I searched for the pressure at which the lattice parameter a of BN (zinc blende) comes to 3.594 Å, with a tolerance of 0.001 Å, running PBEsol in VASP. Keep in mind that I can only compute at 0, 1.5, 3 and 4.5 GPa.

I started at 0 GPa and got 3.608 Å.

At this point the value is too high. Since pressure usually shortens the lattice parameters, I moved to 1.5 GPa, which gave 3.603 Å.

The straight line through the last two results hits the target around 4.2 GPa. The closest setting is 4.5 GPa, and that gives 3.594 Å.

That is within the tolerance, so I stopped there.